Adjusting share of Se replaced by Te to reach a set density for HfSe2 (CdI2 type)

Objective: a density of 7.72 g/cm³ ± 0.04 g/cm³ for HfSe2 (CdI2 type), reached by adjusting the share of Se replaced by Te. Method: PBE+D3(BJ), run in VASP 6.6.1. No settings other than 0, 25, 50, 75 and 100 % can be run.

Run 1 at 50 %: 8.05 g/cm³. Above target. A run at 100 % is added to determine the direction and returns 8.41 g/cm³. A straight line through the last two runs reaches the target at about 4 %. The nearest available setting, 0 %, gives 7.70 g/cm³. This agrees with the target within tolerance, which ends the search.